The question was which of 8 crystals of four elements had a band gap of 4.0 eV, within 0.2 eV. We calculated the band gap one candidate at a time, with vdW-DF in SIESTA. We did not relax the structures in these runs. That had been done beforehand with r2SCAN+rVV10. The mean atomic mass of every candidate was already known and was listed as follows.

| candidate | structure | mean atomic mass (u) |
|---|---|---|
| Ca2GeSnF8 | P4mm | 35.29 |
| W2Te2SeS | P3m1 | 122.32 |
| Sr2GeSnF8 | P4mm | 43.21 |
| Sn2Te2SeS | P3m1 | 100.61 |
| CrCoS2Br2 | P2_1/m | 55.81 |
| Re2Te2SeS | P3m1 | 123.11 |
| GeSnPb2F8 | P4mm | 63.14 |
| Mo2Te2SeS | P3m1 | 93.02 |

Earlier work on crystals of four elements had shown that a higher mean atomic mass mostly meant a smaller band gap, so we chose accordingly. We picked CrCoS2Br2 to start with, and it came out at 0.0 eV. It was too low, so we went for a crystal with a lower mean atomic mass. That was Ca2GeSnF8, at 35.29 u, and it came out at 4.0 eV. So this crystal was the one, and the search ended.